## Adjusting biaxial strain in the (0001) plane to reach a set strain normal to the plane for GaSb (wurtzite)

This report covers a search for the biaxial strain in the (0001) plane that gives GaSb (wurtzite) a strain normal to the plane of -0.302 % within 0.050 %, based on PBEsol calculations in GPAW 26.7.0. The search is confined to -1, -0.5, +0.5 and +1 %, since runs are possible at these settings only.

Starting at +0.5 %, the result is -0.191 %. The result so far is too high, and a crystal that is stretched in a plane usually gets thinner across it. On that basis the search continues with +1 %, which returns -0.425 %. Neither +0.5 % nor +1 % gives a result within tolerance, although the target of -0.302 % lies between them and no setting exists in between. The better of the two is +0.5 %, at -0.191 %. A linear estimate places the target at approximately +0.74 %.